This entry tracks a search over share of Ge replaced by Sn for GeSb2Te2Se2 (single layer). The target is a band gap of 0.42 eV within 0.02 eV, and each run uses PBE in GPAW. Of all possible settings, only 0, 33.3, 66.7 and 100 % can be used in a run.

The search starts at 100 %, which gives 0.34 eV. Since the opening run already used the extreme setting and fell short, the search can only move one way from here. Running 33.3 % next: 0.47 eV. A straight line through the last two runs reaches the target near 59 %. The nearest available setting is 66.7 %, which gives 0.38 eV. Neither 33.3 % nor 66.7 % comes within tolerance of the target, although the two neighbours bracket 0.42 eV. Of the two, 66.7 % is closer, at 0.38 eV. By linear interpolation the target would sit at about 52 %.